Target: a change in volume per atom of 2.23 %, within 0.20 %. Candidates: 15 point defects in crystals that contain phosphorus. Method: PBE in SIESTA 5.4.2, one candidate per run.

Values of distance to the site's neighbours for each candidate, from earlier calculations, are listed below.

```
candidate	crystal structure	defect	mean distance to neighbours (Å)
MgCuPI	Pmm2	25% Te	2.742
CuPdP	P-62m	16.7% S	2.569
In2SbP	P-4m2	25% Sn	2.793
GaInSbP	P3m1	25% Si, +2% biaxial strain in the (0001) plane	2.562
AlInP2	P3m1	16.7% Zn	2.439
Mg2PBr	Cm	11.1% Se, −3% biaxial strain in the (11-20) plane	2.621
BeGeAsP	R3m	25% S	2.264
In5AsP4	I-4m2	20% Cd	2.605
Ga2In5P7	Imm2	Sn-doped, cell of 28 atoms	2.629
AlIn2SbP2	P3m1	Ru-doped, cell of 36 atoms	2.299
Pt3PO4F3	R3	12.5% N	1.814
Zn3P2S8	P-4n2	Al-doped, cell of 26 atoms	2.303
In5Bi2P3	I-4m2	10% Si	2.538
AlGa5P2N4	P3m1	8.33% O	2.138
Ga5Bi3P2	Imm2	10% Si	2.726
```

In earlier results for point defects in crystals that contain phosphorus, distance to the site's neighbours and change in volume per atom mostly increase together. Candidates are chosen accordingly.

1. The search starts with AlGa5P2N4 with 8.33% O, which gives 1.54 %.
2. The result falls short of the target. The next candidate has a larger distance to the site's neighbours: Ru-doped AlIn2SbP2 (2.299 Å), which gives −1.92 %.
3. The result for Ru-doped AlIn2SbP2 moved away from the target, contrary to the rule of thumb, so the distance to the site's neighbours is not the only factor. The search continues. Since the value is below the target, In2SbP with 25% Sn is chosen next for its larger distance to the site's neighbours of 2.793 Å. It yields 2.23 %.

The result matches the target, which identifies this crystal as the one sought and ends the search.